A band gap of 3.105 eV, to within 0.100 eV, is the aim of a search among 14 crystals of 5 elements. Candidates are calculated one at a time with PBEsol in GPAW. The candidates are listed below together with their formation energy, taken from earlier calculations.

| candidate | formation energy (eV/atom) |
|---|---|
| CaMg2ZnCd2O6 (Cm) | -1.912 |
| Sr3CaHf2Sn2O12 (P-4) | -2.865 |
| SrSiGePbO6 (Pmmm) | -2.115 |
| LaYTaNbO8 (C2) | -3.264 |
| BaSrNiSbO6 (F-43m) | -1.931 |
| Hf3Si2Ge2SnO16 (C2) | -2.649 |
| HfTiTa2Nb2C6 (P3m1) | -0.780 |
| NbVWMoO10 (Pmm2) | -2.235 |
| TiSn3TeSe3S4 (R3m) | -0.528 |
| HfAl2Cu2SnO8 (Imm2) | -2.014 |
| BaCaZrHfO6 (Pmmm) | -3.307 |
| SrLiAl2InP4 (P-42m) | -0.499 |
| Rb2K2AlGa3H16 (Fmmm) | -0.061 |
| Na2CdSnSe3S (Cm) | -0.693 |

Earlier results for crystals of 5 elements show that a higher formation energy mostly goes with a smaller band gap. This is used to guide the choice. The first candidate is HfAl2Cu2SnO8, for which a band gap of 0.000 eV is obtained. The value lies below the target. The next candidate, LaYTaNbO8, has a lower formation energy (-3.264 eV/atom) and yields 3.680 eV. A straight line through the last two results places the target at a formation energy of about -3.069 eV/atom. Of the remaining candidates, Sr3CaHf2Sn2O12 comes nearest (-2.865 eV/atom) and gives 4.129 eV. Against the rule of thumb, the result for Sr3CaHf2Sn2O12 lies further from the target, so other factors besides the formation energy must play a role. The search continues. Since the target has been exceeded, SrSiGePbO6 is chosen for its higher formation energy of -2.115 eV/atom, and it gives 0.399 eV. From a linear estimate through the last two results, the target corresponds to a formation energy of about -2.659 eV/atom. The closest remaining candidate is Hf3Si2Ge2SnO16, with -2.649 eV/atom, which yields 3.127 eV. This crystal matches the target of 3.105 eV, and the search is stopped.